Adjustment of biaxial strain in the (010) plane toward a set density for Mg2Zn2CdTe5 (Imm2)

At which biaxial strain in the (010) plane does the density of Mg2Zn2CdTe5 (Imm2) come to 4.99 g/cm³, within 0.01 g/cm³? This was answered with PET-MAD-S 1.6+D3(BJ) calculations in UPET. Runs were possible only at -1.5, -0.75, 0, +0.75 and +1.5 %.

At 0 %, the first run gave 4.95 g/cm³. The value so far was too low. Since stretching a crystal usually lowers its density, the next run used -0.75 %, which gave 5.00 g/cm³. This was within the tolerance, and the search for 4.99 g/cm³ ended after two runs. Between the runs, 4.99 g/cm³ itself corresponded to about -0.600 %, by interpolation.